This page records a search for the biaxial strain in its plane that gives CrGeTe3 (single layer) an effective hole mass of 0.26 mₑ, within 0.01 mₑ. All runs were made with PBE in SIESTA 5.4.2. The runs are restricted to 0, +1.2, +2.4 and +3.6 %.

First, 0 % is tried. This gives 0.24 mₑ.

Too low a value was returned by the first run, made at an extreme setting. This left settings on a single side, of which +1.2 % was taken next. It gave 0.26 mₑ. With this, the target of 0.26 mₑ is met within the tolerance, and the search is ended.